### Finding the pressure at which SiC (zinc blende) reaches a wanted volume per atom

At which pressure does the volume per atom of SiC (zinc blende) reach 10.109 Å³, within 0.030 Å³? We answer this with PBEsol calculations in ABINIT 10.8.3. Runs can be performed at 0, 5, 10 and 15 GPa, but not at any intermediate setting.

Starting at 0 GPa, we obtain 10.321 Å³.

Because pressure lowers the volume per atom, a value that is too high points toward 5 GPa. That run gives 10.099 Å³. This meets the target: at 5 GPa, the result is 10.099 Å³, after two runs.